A value of the biaxial strain in the (110) plane is looked for at which the density of states near the Fermi level of Mo5Si3 (I4/mcm) lies within 0.004 states/eV per atom of 0.630 states/eV per atom. The calculations are done in VASP 6.6.1 with r2SCAN. Before these calculations, the crystal structures had been relaxed with PBEsol. Calculations can be run only at the following settings: 0, +1.5, +3 and +4.5 %.

To begin with, a calculation is made at 0 %. It gives 0.577 states/eV per atom. The first run was made at an end of the range, and the value obtained was too low. Only the settings on one side therefore remain, so +1.5 % is tried next. It gives 0.603 states/eV per atom. The next setting is found with a straight line through the last two runs, which meets the target at about +3.1 %. At +3 %, the nearest setting available, a value of 0.632 states/eV per atom is obtained. The result is close enough to the target, 0.630 states/eV per atom, and no further runs are needed. In total, three runs were made.